## The mean nearest-neighbour distance of CaHfO3 (cubic perovskite) as a function of pressure

The goal is a mean nearest-neighbour distance of 2.168 Å for CaHfO3 (cubic perovskite), within 0.002 Å. We vary the pressure and calculate with PBEsol in GPAW. Calculations are available only at 0, 3, 6, 9 and 12 GPa.

Run one uses 3 GPa and gives 2.198 Å. The current result is too high. It is known that pressure usually brings the atoms closer together. The search therefore moves to 9 GPa, which gives 2.177 Å. A straight line through the last two runs reaches the target at about 11.6 GPa. The nearest available setting is 12 GPa. It gives 2.167 Å. The tolerance is met, and the search ends here.